Which of the crystals of space group Ibam has the wanted band gap

Which of 11 crystals of space group Ibam has a band gap of 5.3 eV, within 0.2 eV? To find out, the band gap is calculated with HSE06@PBE in GPAW 26.7.0 for one candidate at a time. The geometries entering these calculations come from an earlier relaxation with PBEsol.

Before the search begins, the mean atomic mass is known for all candidates. The values are listed below.

```
candidate  mean atomic mass (u)
LiAg3S2                   65.78
Cs2SiAs2                  88.75
Na3AgS2                   40.16
Ba2ZnAs2                  97.98
InAg3S2                   83.76
La2NCl3                   66.36
K2GeAs2                   60.13
Li3AuS2                   46.99
ZnSiO3                    28.29
Ba2ZnSb2                 116.71
Cs2SiP2                   71.17
```

We know from earlier results that, within crystals of space group Ibam, a higher mean atomic mass usually comes with a smaller band gap, and we let this guide the choice.

1. The search opens with K2GeAs2, which gives 1.5 eV.
2. Since the value is too low, we choose ZnSiO3, which has a lower mean atomic mass of 28.29 u. The calculation yields 5.4 eV.

With this value inside the tolerance, the search is complete after two runs, and this crystal is the one sought.